Search among crystals of four elements for a specified formation energy

Question: which of 8 crystals of four elements has a formation energy of -1.36 eV/atom, within 0.10 eV/atom? The formation energy is calculated for one candidate at a time with SevenNet-l3i5+D3(BJ) in SevenNet. The table below lists the volume per atom of each candidate, taken from earlier calculations.

| candidate | volume per atom (Å³) |
|---|---|
| RbNaH2O2 (Pm) | 15.818 |
| KYI2F2 (R3m) | 27.259 |
| Na2HfZnO4 (C2/m) | 11.556 |
| WMo3Te2S6 (Pm) | 18.996 |
| AlGaAg2S4 (Aem2) | 21.362 |
| Sr2ZrHfO6 (I4/m) | 13.899 |
| BaHfAl2O6 (R32) | 10.804 |
| La2ScAlO6 (R-3) | 12.080 |

For crystals of four elements, earlier results link a larger volume per atom to a higher formation energy in most cases. The choice of candidates follows that trend.

1. The first candidate is Na2HfZnO4, and its formation energy comes out as -2.37 eV/atom.
2. Next, RbNaH2O2, picked for its larger volume per atom of 15.818 Å³ because the last value was too low. It returns -1.32 eV/atom.

Target of -1.36 eV/atom met. This crystal is the one the search was after.